The band gap of CdGeO3 (R-3c) should come to 0.94 eV, within 0.02 eV. Calculations in CP2K 2026.2 with PBEsol show at which biaxial strain in the (0001) plane this happens. Runs are possible only at -2, -1, 0, +1 and +2 %.

The first run, at 0 %, gives 0.73 eV.

The value is too low. To learn which way it moves, we run at +1 % as well and obtain 0.61 eV.

The last two runs, joined by a straight line, point to about -1.7 %. The next run, at -2 %, the nearest available setting, gives 0.95 eV.

The value falls within the tolerance. No further run is needed.